Finding the biaxial strain in the (111) plane that gives CsCdF3 (cubic perovskite) a chosen minimum direct gap

At what biaxial strain in the (111) plane does the minimum direct gap of CsCdF3 (cubic perovskite) come to 4.94 eV, give or take 0.02 eV? This search answers the question with r2SCAN calculations run in VASP. Runs are available at 0, +1, +2 and +3 % and at no other settings.

At 0 %, the starting point, the calculation yields 5.26 eV. With the first run at a limit of the range and its value too high, the remaining choices all lie on one side. The run at +1 % yields 5.15 eV.

A straight line through the last two runs reaches the target at about +2.9 %. The nearest available setting is +3 %, which gives 4.93 eV. That is within the tolerance, and the search stops here, after three runs in total.